The target is a lattice parameter c of 7.905 Å for WSi2 (I4/mmm), within 0.002 Å, and the setting to find is the share of Si replaced by Cr. The runs used MACE-MPA-0 in MACE. Runs are possible only at 0, 5.56, 10 and 25 %.

Starting at 5.56 % gives 7.897 Å. Since the result is too low and a single run shows no direction, I ran 25 % next. It gives 7.912 Å. The last two runs give a linear estimate of about 15.9 %. The next run is at 10 %, the nearest setting, and gives 7.906 Å. The result is within the tolerance. The search is finished after three runs.